Finding the thickness of a hydrogen-capped film with (111) faces that gives C (diamond) the minimum direct gap we want

We now use GPAW 26.7.0 and LDA to find out at what thickness of a hydrogen-capped film with (111) faces the minimum direct gap of C (diamond) comes to 2.80 eV, allowing a tolerance of 0.01 eV. We are limited to a fixed set of settings here, namely 6.2, 10.3, 14.4 and 18.5 Å, so no other values can be chosen.

The first run, at 18.5 Å, gives 2.69 eV. Our first run sat at one end of the range of settings, and the value it gave was too low. The only way forward is towards the other end, so we try 14.4 Å next and obtain 2.76 eV. We are getting closer, but not yet there. Going further, to 10.3 Å, gives 2.81 eV. The result is close enough to the target value of 2.80 eV, so no further runs are needed.